**Tuning the volume per atom of Ti2PdPtSi2 (Pmn2_1) by strain along [001] under uniaxial stress**

Calculations with PET-OMat-S in UPET are used to find at which strain along [001] under uniaxial stress the volume per atom of Ti2PdPtSi2 (Pmn2_1) equals 15.021 Å³, within 0.010 Å³. Calculations are available only at -2.4, -1.2, 0, +1.2 and +2.4 %.

A first run at 0 % yields 14.949 Å³.

The value found up to this point is too low. Stretching a crystal usually gives it more volume, so the search moves to +1.2 %, where the result is 15.019 Å³.

The result is within the tolerance, and with that the search is complete after two runs.